Determination of the strain along [0001] under uniaxial stress that sets the uniaxial stress of Si7Ge (R3m)

Target: a uniaxial stress of -2.6 GPa for Si7Ge (R3m), within 0.5 GPa. Parameter: strain along [0001] under uniaxial stress. Method: Tersoff in LAMMPS 22 Jul 2025. Settings other than -3, -1.5, +1.5 and +3 % cannot be run.

The search starts at +3 %, with a result of 4.9 GPa. The last value is too high. Because more stretching needs more tensile stress, the search moves to +1.5 %. The result there is 2.5 GPa. The linear estimate is -1.7 %. The next run is therefore at -1.5 %, and it gives -2.5 GPa. This is within the tolerance, and the search ends.